**Search for the biaxial strain in the (010) plane at which MnCoNi2 (Pmmm) reaches a set mean nearest-neighbour distance**

At which biaxial strain in the (010) plane does the mean nearest-neighbour distance of MnCoNi2 (Pmmm) come to 2.500 Å, within 0.001 Å? I settle this with MEAM calculations in LAMMPS 22 Jul 2025. The set of settings I can compute is fixed to 0, +0.5, +1 and +1.5 %, and no other setting can be checked.

I begin with a run at 0 % and obtain 2.483 Å. So far the value is too low. It is known that stretching a crystal usually moves its atoms apart. I therefore choose +1 % as the next setting and obtain 2.500 Å. The result lies within the tolerance. I end the search after two runs.